Among 11 antimony-doped crystals that contain tin, one with a substitution energy of 0.605 eV is sought. The tolerance is 0.080 eV. Candidates are calculated one after another with r2SCAN in the unnamed plane-wave code. The table shows the distance to the site's neighbours for each candidate. These values were obtained in earlier calculations.

```
candidate   crystal structure                      defect  mean distance to neighbours (Å)
SiGeSnN4                   Pm  Sb-doped, cell of 28 atoms                             2.02
Si4GeSn2C5                 Cm  Sb-doped, cell of 36 atoms                             2.18
Ge15Sn                   P3m1  Sb-doped, cell of 48 atoms                             2.66
CoSn2                  I4/mcm  Sb-doped, cell of 24 atoms                             3.14
Ge7Sn                    Amm2  Sb-doped, cell of 32 atoms                             2.64
GeSn2Te4                  P-1  Sb-doped, cell of 35 atoms                             3.08
MgZnSn2O6                  R3  Sb-doped, cell of 40 atoms                             2.04
Ag4SnBi                 F-43m  Sb-doped, cell of 24 atoms                             3.31
Si2Sn                      Cm  Sb-doped, cell of 36 atoms                             2.67
LaNiAuSn2                Cmme  Sb-doped, cell of 30 atoms                             2.76
Si2GeSnC2                P3m1  Sb-doped, cell of 54 atoms                             2.44
```

For antimony-doped crystals that contain tin, earlier results link distance to the site's neighbours and substitution energy. A higher value of one mostly comes with a lower value of the other. The choice of candidates follows this. Candidate 1 is Sb-doped GeSn2Te4, with a substitution energy of 0.309 eV. The result is too low. So the search turns to a smaller distance to the site's neighbours. The choice is Sb-doped LaNiAuSn2, at 2.76 Å. Its result is -0.218 eV. For Sb-doped LaNiAuSn2, the value went the wrong way. The distance to the site's neighbours alone does not decide the outcome. The search continues. As the value falls short of the target, the next candidate is chosen with a smaller distance to the site's neighbours. This is Sb-doped Si2GeSnC2 (2.44 Å), which yields 1.665 eV. The straight line through the last two results points to a distance to the site's neighbours of about 2.62 Å. The next candidate is Sb-doped Ge7Sn, at 2.64 Å. Its value is 0.578 eV. The result matches the target of 0.605 eV within the tolerance. The search ends with this crystal.